This search looks for the strain along [0001] under uniaxial stress that gives Na2TaNbO6 (R3) a band gap of 2.74 eV, within 0.01 eV. Each run is a calculation with PBE in GPAW. The calculations could be run only at -0.75, 0, +0.75 and +1.5 %.

A first run at 0 % returns 2.77 eV. Too high, then. One point alone does not reveal the direction, so the next run is at -0.75 %. It returns 2.75 eV. It lies within the tolerance of the target. No further run is needed.